This entry searches 16 films with (110) faces that contain tin for a work function of 4.179 eV. A deviation of 0.030 eV is accepted. Each candidate is calculated in turn with r2SCAN in the unnamed plane-wave code.

The following table shows the mean nearest-neighbour distance for each candidate. The values come from earlier calculations.

| candidate | crystal structure | film | mean nearest-neighbour distance (Å) |
|---|---|---|---|
| Al2Ni3Sn(110) | – | 12 Å, Sn at the surface | 2.46 |
| Mn5Al3Co10Sn2(110) | – | 10 Å, Sn at the surface | 2.42 |
| LiNi2Sn(110) | Heusler | 8.5 Å | 2.50 |
| HfTiNi2Sn2(110) | Pmn2_1 | 7.6 Å | 2.50 |
| ScAuSn(110) | half-Heusler | 16.1 Å | 2.77 |
| NiCuAgSn(110) | F-43m | 4.4 Å | 2.58 |
| CuSn4(110) | Ccce | 5.6 Å | 2.68 |
| Li7Sn2(110) | Cmmm | 11.9 Å | 2.67 |
| Sn(110) | fcc | 8.5 Å | 3.15 |
| ThPdSn(110) | half-Heusler | 11.9 Å | 2.83 |
| InSn(110) | P4/mmm | 9.4 Å | 3.11 |
| BeSnSb2(110) | I-42d | 6.4 Å | 2.51 |
| InAuSn(110) | C2/m | 10.7 Å | 2.76 |
| Al2Cu3Sn10(110) | – | 8 Å, Al at the surface | 2.62 |
| ZrPtSn(110) | half-Heusler | 11.3 Å | 2.70 |
| Al2Ni3Cu3Sn(110) | – | 12 Å, Sn at the surface | 2.44 |

Earlier results for films with (110) faces that contain tin show a trend. Those with a larger mean nearest-neighbour distance mostly have a smaller work function. This guides the choice of candidate. The calculation for LiNi2Sn(110) comes first. Its work function is 4.217 eV. The target is lower. Hence BeSnSb2(110) is tried, whose mean nearest-neighbour distance is larger at 2.51 Å. Its value is 4.868 eV. The result for BeSnSb2(110) moved away from the target. This runs against the rule of thumb. So the mean nearest-neighbour distance is not all that counts. The search goes on. To bring the value down toward the target, a larger mean nearest-neighbour distance was tried: InSn(110), at 3.11 Å, which gave 4.185 eV. The crystal matches the target within the tolerance. No further candidates are needed.